Matching a wanted elastic constant C13 within crystals of space group P4mm

Among 8 crystals of space group P4mm, one with an elastic constant C13 of 168.22 GPa, within 6.00 GPa, is sought. Calculations use PET-MAD-S 1.6 in UPET, for one candidate at a time. The table below gives the volume per atom of every candidate. These values come from earlier calculations.

| candidate | volume per atom (Å³) |
|---|---|
| Na2Mg2SbP | 24.2 |
| TiNbPtRu | 15.6 |
| Cs2Mg2SbP | 32.4 |
| Rb2Mg2SbP | 30.2 |
| K2Mg2SbP | 28.2 |
| NbPtIrRu | 15.2 |
| LaYPt4Ge4 | 19.0 |
| BaCd2AsP | 30.1 |

The choice follows a trend seen in earlier results for crystals of space group P4mm. Those with a larger volume per atom mostly have a lower elastic constant C13.

We start with LaYPt4Ge4. The calculated elastic constant C13 is 115.19 GPa. Since the result is too low, NbPtIrRu comes next. Its volume per atom of 15.2 Å³ is smaller. The calculation gives 173.99 GPa. This meets the target of 168.22 GPa, so the search ends here.